The biaxial strain in the (001) plane at which Sr2TaFeO6 (P4/mmm) has the wanted maximum atomic spin moment

The question is which biaxial strain in the (001) plane gives Sr2TaFeO6 (P4/mmm) a maximum atomic spin moment of 4.09 μB, to within 0.01 μB. I answered it with r2SCAN calculations in VASP. Runs are only available at 0, +1, +2 and +3 %.

I started at 0 % and got 4.00 μB. Since the starting run used an extreme setting and fell short, everything left lies on one side of it. +1 % is next and gives 4.02 μB. Right direction, but not far enough, so next is +2 %: 4.09 μB. This is within the tolerance, and the search is done.